**A search over the biaxial strain in the (110) plane for a wanted volume per atom of ZrHfN2 (P4/nmm)**

For ZrHfN2 (P4/nmm), the biaxial strain in the (110) plane is to be found at which the volume per atom comes to 11.43 Å³ ± 0.04 Å³. Each setting is calculated with PET-MAD-S 1.6 in UPET 0.3.1. Calculations are available only at the following settings: -3.6, -2.4, -1.2 and 0 %.

We begin at 0 %, which yields 11.89 Å³.

So far the result is too high. It is known that stretching a crystal usually gives it more volume. The search therefore continues with −2.4 %, and the calculation returns 11.42 Å³.

With this the target of 11.43 Å³ is met within the tolerance, and the search is complete.